The question is at which strain along [001] under uniaxial stress the volume per atom of Si (diamond) reaches 20.190 Å³, within 0.030 Å³. This is answered by calculations with PBEsol in VASP 6.6.1. The available settings are limited to -3, -1.5, 0, +1.5 and +3 %.

Starting at 0 %, the result is 20.071 Å³. The value so far is too low. Since stretching a crystal usually gives it more volume, the next run uses +3 %, which gives 20.340 Å³.

From a straight line through the two most recent results, the target should be met near +1.3 %. The run was made at +1.5 %, the nearest possible setting, giving 20.203 Å³. The result is close enough to the target of 20.190 Å³, and three runs were needed in total.